The task was to find the biaxial strain in the (0001) plane at which the mean nearest-neighbour distance of Mo4Te2Se3S3 (P3m1) reached 2.5207 Å, within 0.0009 Å. This was determined with PET-OMat-S+D3(BJ) calculations in UPET 0.3.1. Runs were possible only at 0, +0.8, +1.6 and +2.4 %.

Run one was done at 0 % and gave 2.5091 Å.

Because stretching a crystal usually moves its atoms apart, and because the value so far was too low, the search continued with +1.6 %. This run gave 2.5202 Å. That value lay within the tolerance, and the search was closed.